Which of 9 films that contain cadmium has an ionisation energy of 5.387 eV, within 0.040 eV? The ionisation energy is calculated for one candidate at a time with PBEsol in GPAW. The structures were relaxed with PBE before these calculations. The table below gives the band gap of each candidate, taken from earlier calculations.

\begin{tabular}{lrrr}
\hline
candidate & crystal structure & film & band gap (eV) \\
\hline
Zn2Cd2Hg2Te3Se3(010) & – & 9 Å, Se at the surface & 0.85 \\
CdSiAs2(110) & I-42d & 4.2 Å & 1.01 \\
Cd3SeS2(11-20) & P3m1 & 4.3 Å & 2.19 \\
Cd3Hg3Te2Se4(11-20) & – & 7 Å, Se at the surface & 0.77 \\
Cd2TeS(110) & – & 9 Å, S at the surface & 0.90 \\
LiCdAs(110) & half-Heusler & 6.7 Å & 0.53 \\
Zn2CdTe3(11-20) & P3m1 & 4.5 Å & 2.35 \\
MnCdS2(100) & Pmn2\_1 & 8.2 Å & 0.81 \\
ZnCdO2(11-20) & P3m1 & 3.4 Å & 1.52 \\
\hline
\end{tabular}

The candidates are films that contain cadmium. In earlier results for such crystals, a larger band gap mostly went with a higher ionisation energy. This rule guides the search. The first candidate is LiCdAs(110). Its ionisation energy comes out at 4.351 eV. The result lies below the target. Next is ZnCdO2(11-20), with a larger band gap of 1.52 eV. It gives 5.964 eV. A linear estimate from the last two results gives a band gap of about 1.17 eV. The nearest remaining candidate is CdSiAs2(110), with 1.01 eV. Its result is 5.412 eV. Its value meets the target of 5.387 eV. This is the crystal that was looked for.